### Screening films that contain aluminium for a chosen electron affinity

Let's find a crystal among 13 films that contain aluminium whose electron affinity is 3.683 eV, within 0.050 eV. We run GPAW with PBE+D3(BJ) on one candidate at a time. The crystal structures were relaxed beforehand with PBEsol, and these calculations start from those structures.

Each candidate's band gap is already known from earlier calculations, and the table collects them:

| candidate | crystal structure | film | band gap (eV) |
|---|---|---|---|
| GaAlSb2(11-20) | R3m | 8.7 Å | 0.7 |
| Al2GaAs2P(11-20) | P3m1 | 4.0 Å | 1.9 |
| GaAlN2(11-20) | P3m1 | 6.3 Å | 2.3 |
| AlGa4InAs2P4(010) | Cm | 17.8 Å | 0.8 |
| AlSb(110) | zinc blende | 8.7 Å | 0.7 |
| GaAlAs2(11-20) | R3m | 10.0 Å | 0.7 |
| Al2TeC(11-20) | R3m | 9.1 Å | 0.5 |
| Li3AlGa2O6(010) | C2/m | 4.3 Å | 2.1 |
| Al3GaP4(010) | Cm | 3.9 Å | 2.2 |
| AlN(110) | rock salt | 5.7 Å | 0.8 |
| Al2PN(11-20) | R3m | 3.5 Å | 2.7 |
| AlGa2As2P(11-20) | P3m1 | 7.9 Å | 1.1 |
| AlIn2SbAs2(11-20) | P3m1 | 8.7 Å | 1.0 |

To choose the next candidate, we lean on earlier results for films that contain aluminium, which show that those with a larger band gap mostly have a smaller electron affinity.

1. We start with AlGa4InAs2P4(010), and its electron affinity comes out as 4.354 eV.
2. Too high. Al3GaP4(010), whose band gap is 2.2 eV, is larger in band gap and gives 3.620 eV.
3. A straight line through the last two results puts the target at a band gap of about 2.1 eV. Of the crystals left, Li3AlGa2O6(010) comes closest with 2.1 eV, and it gives 3.177 eV.
4. With Li3AlGa2O6(010) we actually got further from the target, which the rule of thumb didn't predict. Clearly the band gap doesn't decide everything. With the value below the target, AlGa2As2P(11-20) is tried next for its smaller band gap of 1.1 eV. The result is 4.123 eV.
5. The result exceeds the target, so a larger band gap is needed. Al2GaAs2P(11-20) has 1.9 eV and gives 3.707 eV.

That settles it: this is the crystal we were looking for, found after five runs.